The question was which of 14 crystals that contain rubidium has a mean nearest-neighbour distance of 2.62 Å, to within 0.05 Å. I calculated the mean nearest-neighbour distance for one candidate at a time with HSE06 in VASP.

The mean atomic mass of every candidate is already known and is listed below.

| candidate | structure | mean atomic mass (u) |
|---|---|---|
| CsRbPb2Br6 | P4/mmm | 111.2 |
| RbNbO3 | P4mm | 45.3 |
| RbCdF3 | cubic perovskite | 51.0 |
| RbKS | P4/nmm | 52.2 |
| CsRb3Pb4Br12 | Im-3m | 108.8 |
| RbPbBr3 | cubic perovskite | 106.5 |
| Rb2KNb3O9 | P3m1 | 42.2 |
| CsRbS | P4/nmm | 83.5 |
| RbLiS | P4/nmm | 41.5 |
| Rb2PtCl6 | Fm-3m | 64.3 |
| Rb2K2Br2O | I4/mmm | 60.7 |
| RbMg4As2P | P4/mmm | 45.4 |
| Rb3TeF | Pm-3m | 80.6 |
| Cs3RbPb4Br12 | Im-3m | 113.6 |

For crystals that contain rubidium, previous results suggest that where the mean atomic mass is higher, the mean nearest-neighbour distance is mostly larger too. I let that guide the search.

1. First up was CsRb3Pb4Br12, at 3.22 Å.
2. Too high, so I moved to a crystal with a lower mean atomic mass, namely Rb2PtCl6 (64.3 u), which gave 2.60 Å.

This crystal fits the target, so no further candidates needed checking.